Which of 13 crystals of four elements has a maximum zone-centre phonon frequency without LO shift of 181 cm⁻¹, within 20 cm⁻¹? The maximum zone-centre phonon frequency without LO shift is calculated with PBE in SIESTA 5.4.2, one candidate at a time. Values of the mean nearest-neighbour distance from earlier calculations are collected below for all candidates.

```
candidate    structure  mean nearest-neighbour distance (Å)
NaAuBrCl           R3m                                2.699
BaSrIN             R3m                                2.928
AlGaSbAs           R3m                                2.565
Ga3In3SbAs5         Pm                                2.589
NaCuBrCl           R3m                                2.710
Ti2SnPbO6          R-3                                2.013
SrSi2PbO6       P4/mmm                                2.016
AlInSbP            R3m                                2.520
Al2In2Sb3As       Pmm2                                2.694
ScRe2SiC          Cmcm                                2.182
ZrTiSn2O6         P4mm                                2.045
CaSnBi2O6          R-3                                2.201
K2NbSbO6         Fm-3m                                2.176
```

Among crystals of four elements, a larger mean nearest-neighbour distance has mostly gone with a lower maximum zone-centre phonon frequency without LO shift in earlier results. The search uses this as a guide. First, NaAuBrCl is calculated, giving 212 cm⁻¹. Too high. Next comes NaCuBrCl, whose mean nearest-neighbour distance is larger at 2.710 Å, and it gives 179 cm⁻¹. This is within the tolerance of the target, so this crystal is the one sought.